Our task is to find the biaxial strain in the (11-20) plane at which CaZnO2 (P3m1) has a density of 4.174 g/cm³, within 0.006 g/cm³. We shall do this by running LDA calculations in the unnamed code. Each calculation has to use one of the settings listed here: -4.5, -3, -1.5 and 0 %.

At 0 %, the first run comes out at 4.128 g/cm³.

So far the value is too low. Since stretching a crystal usually lowers its density, the next setting to try is −3 %, which gives 4.207 g/cm³.

The last two runs define a straight line, which crosses the target near −1.7 %. The closest setting on offer is −1.5 %. It gives 4.170 g/cm³.

The result is close enough to the target value of 4.174 g/cm³, so no further runs are needed.

For reference, here are all of the runs from this example, in the order we made them.

| strain (%) | density (g/cm³) |
|---|---|
| 0 | 4.128 |
| −3 | 4.207 |
| −1.5 | 4.170 |